Target: a mean nearest-neighbour distance of 2.6398 Å, within 0.0400 Å, among 16 crystals of space group Pmm2. Each candidate is calculated separately with PBEsol in VASP. Each candidate is listed with its mean atomic mass, which is already known.

\begin{tabular}{lr}
\hline
candidate & mean atomic mass (u) \\
\hline
Ge5C3 & 49.9 \\
AlGaAsP & 50.7 \\
WMoSn2S8 & 64.5 \\
TaPb2AsO6 & 76.6 \\
BaFeTeS & 88.2 \\
LiBTeO & 40.3 \\
Ga5Cd3 & 85.7 \\
In2Cu3Ag3 & 93.0 \\
Zr5Nb & 91.5 \\
Si5Ge2Pb5 & 110.1 \\
Ga3InSbAs2P & 78.3 \\
Ti4SiGe3 & 54.7 \\
TiSiSnC & 51.7 \\
KGaSeO & 50.9 \\
MgZnHg2Te4 & 125.2 \\
NbNiSi2 & 51.9 \\
\hline
\end{tabular}

For crystals of space group Pmm2, earlier results indicate that the mean nearest-neighbour distance is mostly larger when the mean atomic mass is higher. This is used to select candidates.

First, LiBTeO is calculated, giving 1.9247 Å. The value is below the target. The next candidate, In2Cu3Ag3, has a higher mean atomic mass (93.0 u) and gives 2.6582 Å. With a deviation from 2.6398 Å inside the tolerance, this crystal is the one sought.